### Finding a band gap match among crystals that contain selenium

This search looks for a crystal among 9 crystals that contain selenium whose band gap comes to 2.781 eV, to within 0.060 eV. Each is calculated in turn with rSCAN in VASP. These calculations start from structures relaxed with r2SCAN. Mean atomic mass is already known for all candidates:

```
candidate,structure,mean atomic mass (u)
Mo4Se3,R-3m,88.7
Cd5Se2S3,Cm,81.6
Hg3SnTe2Se2,Pmmm,141.7
Li2GeSe3,Imm2,53.9
Cd5HgSeS5,P31m,83.5
Mg2SeS,P4/mmm,39.9
In2CdSe4,I-4,94.0
GaCd2AgSe4,I-42m,89.8
Sc2Ge2Te4Se,Cm,91.6
```

The choice follows a trend seen before in crystals that contain selenium. A higher mean atomic mass there mostly means a smaller band gap. First candidate: Cd5Se2S3. Band gap: 1.220 eV. This lies below the target. A crystal with a lower mean atomic mass is tried next: Mg2SeS, at 39.9 u. The result is 2.766 eV. This crystal meets the target within tolerance. The search stops here.